The question for this entry: at which biaxial strain in the (010) plane does the volume per atom of AuHgPb8 (C222) reach 31.616 Å³, within 0.080 Å³? We answer it with PBE calculations in the unnamed plane-wave code. Calculations can be done at -3, -1.5, 0, +1.5 and +3 %, and at no other setting.

At 0 % the result is 31.114 Å³. The current result is too low. It helps to recall that stretching a crystal usually gives it more volume. Following that, we moved to +3 %, with a result of 31.972 Å³. Fitting a straight line to the last two runs gives an estimate of about +1.8 %. We take +1.5 %, as close as we can get, and obtain 31.573 Å³. The result lies within the tolerance, and we stop the search at this point.